This search goes through 10 films that contain selenium, calculating the ionisation energy of each in turn with PBEsol in VASP 6.6.1, until one reaches 5.946 eV within 0.050 eV.

Earlier calculations give the band gap of each candidate:

| candidate | crystal structure | film | band gap (eV) |
|---|---|---|---|
| ZnSnTeSe(11-20) | R3m | 8.1 Å | 0.995 |
| Mg2Zn3Se2S3(11-20) | R3m | 5.9 Å | 2.629 |
| ZnCdSeS(11-20) | P3m1 | 6.1 Å | 2.113 |
| Cd2TeSe(110) | – | 9 Å, Te at the surface | 1.208 |
| TiSnSe4(110) | Imma | 5.2 Å | 0.431 |
| Mg2PbSe3(001) | – | 9 Å, Mg at the surface | 0.268 |
| Zn3Se2S(100) | Cmc2_1 | 5.9 Å | 2.489 |
| Hg5Te4Se(010) | Cm | 9.1 Å | 0.614 |
| ZrSe2(100) | Pca2_1 | 6.7 Å | 0.751 |
| Be4CdSe2S3(11-20) | R3m | 3.6 Å | 3.232 |

For films that contain selenium, a larger band gap has mostly gone with a higher ionisation energy in earlier results. The choice is guided by that.

For ZrSe2(100), the first candidate, the ionisation energy is 4.144 eV. Since the result falls short of the target, Be4CdSe2S3(11-20) follows, with a larger band gap of 3.232 eV, and yields 6.463 eV. From the last two results, a straight line points to a band gap near 2.679 eV. Running Mg2Zn3Se2S3(11-20), at 2.629 eV, gives 6.047 eV. Linear estimate: a band gap near 2.483 eV. The closest remaining candidate is Zn3Se2S(100) at 2.489 eV, which yields 6.090 eV. Contrary to the rule of thumb, Zn3Se2S(100) takes the result away from the target, showing that band gap is not the whole story. Searching continues. With the value too high, ZnCdSeS(11-20) is tried next for its smaller band gap of 2.113 eV. Result: 5.981 eV. That matches the target of 5.946 eV, so this is the crystal the search was looking for. Total: five runs.